The task is to find the thickness of a film with (0001) faces that brings the mean nearest-neighbour distance of AlGaO3 (R-3) to 1.8805 Å, within 0.0020 Å. Each run is a PBE calculation in VASP 6.6.1. Only the settings 4.5, 8.9, 13.4 and 17.9 Å are open to us.

The first run, at 8.9 Å, gives 1.8734 Å. We are below the target. To learn the direction, a second run is needed. At 13.4 Å it gives 1.8803 Å. The target was 1.8805 Å. This result lies within the tolerance, so we stop after two runs.